We look for a crystal among 14 crystals that contain selenium whose band gap is 0.403 eV, within 0.050 eV. The band gap is calculated with PW91, using Quantum ESPRESSO, for one candidate after the other. The crystal structures were relaxed beforehand with PBEsol, a different method from the one used for these calculations. Before the search begins, the mean atomic mass is known for every candidate. The table lists these values.

```
candidate     structure  mean atomic mass (u)
Bi2SeO2          I4/mmm                105.79
AgAuSe             Cmcm                127.94
InTlSe2          I4/mcm                119.29
Cd3SeS2              Cm                 80.05
MgHgSe2            P3m1                 95.71
ZnCuSe2             R3m                 71.72
Hg8SeS7            P3m1                119.26
AlInTl2Se4        I-42m                108.31
Mg2HgTe2Se         P3m1                 97.23
MgGeSeS             R3m                 51.99
ZnSe        zinc blende                 72.18
MgCdSeS             R3m                 61.94
MgZnSe2            P3m1                 61.91
AlTlSe2          I4/mcm                 97.33
```

For crystals that contain selenium, a higher mean atomic mass has mostly gone together with a smaller band gap in earlier results, and this helps us decide which candidate to try.

First, we calculate Hg8SeS7. The result is 0.000 eV. The value falls short of the target, so we go to a lower mean atomic mass. For AlTlSe2 (mean atomic mass 97.33 u), the result is 0.422 eV. This crystal is the one we were looking for, so the search ends after two runs.